The question was which of 12 crystals of space group P3m1 would reach a formation energy of -0.8779 eV/atom, to within 0.0300 eV/atom. To answer it, the formation energy was calculated for one candidate after another with PBEsol, using Quantum ESPRESSO 7.5. Before the search, the volume per atom of each candidate was collected from earlier calculations:

| candidate | volume per atom (Å³) |
|---|---|
| Zr2VCN2 | 10.887 |
| CrCoTeSe | 17.711 |
| HfMoN2 | 10.700 |
| AlBN2 | 8.218 |
| ScAlP2 | 22.877 |
| Al2GaInN4 | 11.878 |
| HfTiCN | 11.162 |
| MnSiN2 | 9.463 |
| Al3CuPt | 15.294 |
| Nb3Al2WC2 | 13.995 |
| TiVCN | 9.310 |
| GaAl3N4 | 10.707 |

Among crystals of space group P3m1, a larger volume per atom had mostly come with a higher formation energy in earlier results, so this trend was followed when picking candidates.

The first calculation was for ScAlP2, and the result was -0.6900 eV/atom.

Since the result was above the target, I moved to a smaller volume per atom and took Al3CuPt (15.294 Å³). This gave -0.6021 eV/atom.

The result for Al3CuPt moved away from the target, against the rule of thumb, which showed that the volume per atom was not all that mattered. The search continued. To bring the value down, a candidate with a smaller volume per atom was needed. The choice was Al2GaInN4, at 11.878 Å³, and its result was -0.8339 eV/atom.

From a straight line through the last two results, the target corresponded to a volume per atom of about 11.230 Å³. Among the candidates left, HfTiCN was nearest at 11.162 Å³. Its result was -0.8650 eV/atom.

This matched the target of -0.8779 eV/atom, and the search was stopped.